# Crystals that contain oxygen: screening by volume per atom

This record asks which of 16 crystals that contain oxygen has a volume per atom of 8.79 Å³, to within 0.50 Å³. The volume per atom is calculated for one candidate at a time with HSE06 in VASP. Each candidate's mean atomic mass, known in advance, is as follows.

```
candidate,structure,mean atomic mass (u)
Ca2SnO4,I4/mmm,37.55
CaTaNO2,P4mm,53.41
YMgNO,P4/mmm,35.80
LaAlAu2O4,C2/m,77.98
KInO2,R-3m,46.48
Ca2RuBiO6,Fm-3m,48.62
Sr4Cu4Se2SOF4,I4mm,55.42
Ag2HgSiTe3O,Cm,105.40
CaGe2PbO6,Fm-3m,48.85
SiO2,I4_1/amd,20.03
MgScNO,P4/mmm,24.82
Ba2ZrTiO6,Cmcm,50.97
LiInSi2O6,C2/c,27.39
SiPbO3,cubic perovskite,56.66
MgGeO3,Cmcm,28.99
SiSn3O8,P3,42.68
```

The choice was guided by earlier results for crystals that contain oxygen: where the mean atomic mass is higher, the volume per atom is mostly larger as well.

A first calculation for LaAlAu2O4 returns 14.97 Å³. As the result exceeds the target, the next candidate has a lower mean atomic mass. CaTaNO2 (53.41 u) yields 13.35 Å³. With the result too high, the next choice is YMgNO, which has a lower mean atomic mass (35.80 u). The calculation gives 12.56 Å³. To bring the value down, a candidate with a lower mean atomic mass is needed. SiO2, whose mean atomic mass is 20.03 u, gives 8.50 Å³. The search ends with this crystal, whose result is within the tolerance.